We look for the pressure that gives BiSbTe3 (R3m) a mean nearest-neighbour distance of 3.124 Å, within 0.005 Å, using PET-MAD-S 1.6 calculations in UPET. Keep in mind that calculations are possible at 0, 2, 4 and 6 GPa only.

We start at 0 GPa and obtain 3.160 Å. So far the result is too high, and it is known that pressure usually brings the atoms closer together. The search therefore continues with 2 GPa and obtains 3.124 Å. Since this is within the tolerance, no further runs are needed. In total the search took two runs.